The question now is at which strain along [100] under uniaxial stress the volume per atom of Al4CdO7 (C2/c) reaches 12.08 Å³, to within 0.01 Å³. I answer it with rSCAN calculations in VASP 6.6.1. Keep in mind that the only settings I am able to compute are -1.2, 0, +1.2 and +2.4 %.

Starting at 0 %, I find 12.14 Å³.

The current result is too high. I use the fact that stretching a crystal usually gives it more volume, so -1.2 % is the natural next step. It gives 12.08 Å³. That is within the tolerance, so I stop here.